MoSeS (P6_3mc): vary number of layers until the energy above the bulk is 0.650 J/m² (tolerance 0.004 J/m²). Calculated with PBE+D3(BJ) using VASP 6.6.1. Runs are available only at 1, 2, 3 and 4 layers.

The first calculation, at 1 layer, gives 0.564 J/m². Result of the first run is below the target. That run already sat at the limit of the range, so the search can only move one way. 3 layers gives 0.630 J/m². Continue further, to 4 layers: 0.649 J/m². This is within the tolerance around the target of 0.650 J/m², so the search ends here after three runs.

The runs so far are listed below in chronological order.

```
layers  energy above the bulk (J/m²)
1                              0.564
3                              0.630
4                              0.649
```